## Finding the share of Pd replaced by Co that gives Pd (fcc) a chosen volume per atom

The aim is to find the share of Pd replaced by Co that brings the volume per atom of Pd (fcc) to 14.4 Å³, to within 0.2 Å³. Each run is a calculation with PBEsol in VASP. Calculations are available only at 0, 25, 50, 75 and 100 %.

The first run, at 25 %, gives 13.7 Å³.

The value is too low, and a single run does not tell which direction to take, so a second run follows at 75 %, giving 11.6 Å³.

By a linear estimate from the last two runs, the target lies at about 8 %. The closest setting that can be used is 0 %, and it gives 14.5 Å³.

This meets the target of 14.4 Å³ within the tolerance, which ends the search.

The following table gives every run mentioned above, listed in the order they were made.

```
share replaced (%),volume per atom (Å³)
25,13.7
75,11.6
0,14.5
```